We determine the thickness of a film with (110) faces at which the density of states near the Fermi level of HfRu (CsCl type) reaches 0.61 states/eV per atom within 0.01 states/eV per atom, using PBEsol calculations in VASP 6.6.1. Calculations are available only at the following settings: 6.8, 9.1, 11.4 and 13.6 Å.

The search starts at 6.8 Å, giving 0.64 states/eV per atom. With the first result, obtained at the end of the range, exceeding the target, the remaining candidates all lie on one side. 11.4 Å follows and yields 0.59 states/eV per atom. The target lies between the results at 6.8 Å and 11.4 Å. The intermediate setting 9.1 Å gives 0.61 states/eV per atom. The target of 0.61 states/eV per atom is thus reached within tolerance after three runs.